The mean nearest-neighbour distance of crystals that contain zinc: a screening for a specified value

This search aims to identify, among 13 crystals that contain zinc, one whose mean nearest-neighbour distance equals 1.80 Å within 0.03 Å. The mean nearest-neighbour distance of each candidate is computed individually with PET-MAD-S 1.6 in UPET.

For all candidates, the mean atomic mass is available beforehand, as listed below.

| candidate | structure | mean atomic mass (u) |
|---|---|---|
| CdZnS2 | P6_3mc | 60 |
| NaZn3Al | P6/mmm | 49 |
| ZnHg3Te3Se | R3m | 141 |
| ZnInCdPt | P4mm | 122 |
| ZnHgSe2 | R3m | 106 |
| ZnSiN2 | P2_1/c | 30 |
| Zn2Cd2HgSe5 | P3m1 | 95 |
| VZn2Al | P4/mmm | 52 |
| LuTaZnPt | P4mm | 154 |
| Zn4WO7 | F-43m | 46 |
| ZnCd5BiAsP2 | Amm2 | 97 |
| Zn4Hg4Te4Se3S | Pm | 115 |
| Zn2Cu3 | R-3m | 64 |

Among crystals that contain zinc, earlier results indicate that a higher mean atomic mass mostly goes with a larger mean nearest-neighbour distance. The search uses this as a guide.

The search starts with ZnInCdPt, for which the calculation gives 2.78 Å. As the value is too high, a candidate with a lower mean atomic mass is selected, namely ZnSiN2, with 30 u. Its result is 1.80 Å. With this result inside the tolerance, the search identifies this crystal as the one sought.